# Search over share of Ga replaced by In for a chosen lattice parameter a of GaAs (zinc blende)

Target: a lattice parameter a of 5.8750 Å for GaAs (zinc blende), within 0.0200 Å. Setting varied: share of Ga replaced by In. Each run is calculated with CHGNet 0.3.0 in the chgnet package. The set of permitted settings is limited to 0, 25, 50, 75 and 100 %.

The first run, at 50 %, gives 5.9761 Å.

The value is above the target, and the direction is not yet known. A second run is made at 25 %, giving 5.8775 Å.

The target of 5.8750 Å is met within the tolerance after two runs.